### Searching over biaxial strain in the (111) plane for a target volume per atom in MgO (rock salt)

Here we search for one setting. What biaxial strain in the (111) plane brings the volume per atom of MgO (rock salt) to 9.20 Å³? We accept any result within 0.03 Å³. The runs use Quantum ESPRESSO with PBEsol. We can only run the calculation at a fixed set of settings. These are -3.6, -2.4, -1.2 and 0 %.

The first run is at 0 %. It gives 9.37 Å³.

Physics tells us that stretching a crystal usually gives it more volume. The value is too high, so we step to −1.2 %. The result is 9.19 Å³.

That is within the tolerance, so the search ends.